Which of 9 crystals of space group P2_1/m reaches a band gap of 2.762 eV, within 0.100 eV, is settled by calculation. With PBEsol in GPAW, the candidates are treated one at a time. The following table lists the known mean atomic mass of every candidate.

```
candidate  mean atomic mass (u)
Ru2SiGe                   75.71
CuAg2Sn                   99.50
Al2CuAu                   78.62
CaTeO3                    43.14
RbSnCl3                   62.11
Nb2Cr2CN                  52.64
AlBiS3                    66.43
MgMnO2                    27.81
NaPH4O5                   12.54
```

Earlier results for crystals of space group P2_1/m show that those with a higher mean atomic mass mostly have a smaller band gap. This guides the choice of the next candidate. The first candidate is Al2CuAu, whose band gap comes out as 0.000 eV. To bring the value up, we move to a lower mean atomic mass and take CaTeO3, at 43.14 u. The calculation gives 2.826 eV. This crystal satisfies the search, which ends here after two runs.